In this protocol the share of Ge replaced by Si is varied until the density of Mg2Ge (antifluorite), calculated with PBE in VASP, matches 3.1 g/cm³ within 0.1 g/cm³. Runs are available at 0, 25, 50, 75 and 100 % and at no other setting.

The first run, at 25 %, gives 2.8 g/cm³.

The first value is below the target, and to learn which direction to take, we perform a second run at 50 %, where the result is 2.5 g/cm³.

The last step went the wrong way, so the next run is made on the other side, at 0 %, and gives 3.1 g/cm³.

That is close enough to the target, so the search stops at this point, having taken three runs.